Screening films that contain tin to match a target work function

Which of 9 films that contain tin had a work function of 4.748 eV, within 0.040 eV? To find out, we calculated the work function of one candidate at a time, using rev-vdW-DF2 in CP2K.

Earlier calculations had given us the mean nearest-neighbour distance for each candidate. The table below lists them.

```
candidate       crystal structure                     film  mean nearest-neighbour distance (Å)
PdSn(010)                    Pnma                    7.9 Å                                 2.71
SnP(100)                        –  12 Å, Sn at the surface                                 2.63
AuSn4(001)                      –  10 Å, Sn at the surface                                 2.83
GeSn2P3(100)                    –  12 Å, Ge at the surface                                 2.54
AlSn2P3(100)                    –  12 Å, Al at the surface                                 2.49
Ga4Au3Sn8(001)                  –  10 Å, Ga at the surface                                 2.71
Sn2TeSe(001)                    –  12 Å, Te at the surface                                 2.94
Au3Sn8Sb4(001)                  –  10 Å, Sb at the surface                                 2.85
KSnAs(10-10)               P6_3mc                   10.7 Å                                 2.92
```

Among films that contain tin, a larger mean nearest-neighbour distance had mostly gone together with a smaller work function in earlier results. This pattern helped us decide which candidate to try.

1. The first candidate was Au3Sn8Sb4(001), and its work function came out as 4.373 eV.
2. This was too low, so next we chose a crystal with a smaller mean nearest-neighbour distance: PdSn(010), whose mean nearest-neighbour distance is 2.71 Å. It gave 4.457 eV.
3. The last value was too low, so we looked for a smaller mean nearest-neighbour distance. With 2.63 Å, SnP(100) fit, and it gave 4.770 eV.

Its result fell within the tolerance of the target, and we ended the search after three runs.